## How to pick, from crystals of three elements, a crystal with a chosen effective hole mass

Which of 11 crystals of three elements has an effective hole mass of 1.5 mₑ, within 0.1 mₑ? We calculate the effective hole mass with PBEsol+D3 in SIESTA, one candidate at a time. The following table collects the band gap of each candidate from earlier calculations.

```
candidate          band gap (eV)
Ba4As2O (I4/mmm)           0.736
BaSrO4 (I422)              2.321
K2HF (P4/mmm)              3.924
CaSn2O5 (C2/c)             1.589
CsPb2Br5 (I4/mcm)          2.891
LiAsI4 (C2/m)              1.277
Cd4Te3S (Pmm2)             0.618
K3ZnH5 (I4/mcm)            3.524
CsPb2Cl5 (I4/mcm)          3.664
GaCuTe2 (I-42d)            0.483
CsPb2I5 (I4/mcm)           1.856
```

Earlier results for crystals of three elements show that those with a larger band gap mostly have a larger effective hole mass. We can use this to guide our choice.

1. Our first calculation is for CsPb2Br5, with a result of 1.2 mₑ.
2. To bring the value up toward the target, we try K3ZnH5, with a larger band gap of 3.524 eV. The result is 1.4 mₑ.

We are now close enough to the target of 1.5 mₑ, and this crystal is the one we wanted.